Here is a search problem. For Mg2Zn2Te3Se (Pm), at which biaxial strain in the (001) plane does the mean nearest-neighbour distance come to 2.6252 Å within 0.0020 Å? The runs use PBEsol in VASP. Only the settings 0, +1, +2 and +3 % are open to us, so we work with these.

Run one is at 0 % and yields 2.6035 Å.

The current value is too low, and stretching a crystal usually moves its atoms apart. Both together point to +2 % as the next setting. Running it gives 2.6244 Å. This meets the target of 2.6252 Å within the tolerance, which took two runs in all.